To find at which strain along [11-20] under uniaxial stress the density of AlBAsN (P-6m2) comes to 3.571 g/cm³, within 0.004 g/cm³, we ran calculations with PBE+D3(BJ) in VASP 6.6.1. Only the settings -2, -1, 0, +1 and +2 % can be used for the calculations.

Starting at 0 %, the calculation gives 3.528 g/cm³. So far the result is too low. It is known that stretching a crystal usually lowers its density, and this points to -1 % as the next setting. That run gives 3.550 g/cm³. A straight line through the last two runs reaches the target at about -2.0 %. The nearest available setting is -2 %, which gives 3.573 g/cm³. The value falls within the tolerance of the target, which completes the search in three runs.

A complete record of the runs, kept in the order in which they were made, is given below.

```json
[
  {"strain (%)": 0, "density (g/cm³)": 3.528},
  {"strain (%)": -1, "density (g/cm³)": 3.550},
  {"strain (%)": -2, "density (g/cm³)": 3.573}
]
```